Among 10 crystals of two elements, we seek one whose Young's modulus is 47.09 GPa, to within 10.00 GPa. Each candidate is calculated in turn with SevenNet-0, using SevenNet. For each candidate, the volume per atom has already been calculated. The table gives these values.

| candidate | volume per atom (Å³) |
|---|---|
| Si7C3 (Imm2) | 13.510 |
| Pd2Si (antifluorite) | 15.790 |
| TaC (rock salt) | 11.274 |
| Fe3Pt (Cu3Au type) | 13.077 |
| LaAl2 (cubic Laves) | 22.504 |
| V4N (Pm-3m) | 11.695 |
| SiO2 (P3_221) | 13.370 |
| NbN (WC type) | 11.088 |
| FeCo4 (I4/mmm) | 10.802 |
| Si7C (P-4m2) | 17.234 |

The choice is guided by a tendency seen in earlier results for crystals of two elements: a larger volume per atom mostly goes with a lower Young's modulus.

For FeCo4, the first candidate, the Young's modulus is found to be 217.76 GPa. As the result is too high, we proceed to Pd2Si, whose volume per atom of 15.790 Å³ is larger. The calculation gives 119.97 GPa. Too high a value calls for a larger volume per atom. The next candidate is Si7C, at 17.234 Å³, and it yields 109.31 GPa. Since the value is too high, the next candidate should have a larger volume per atom. We choose LaAl2 (22.504 Å³), which gives 41.25 GPa. This crystal is therefore the one sought, and the search ends here.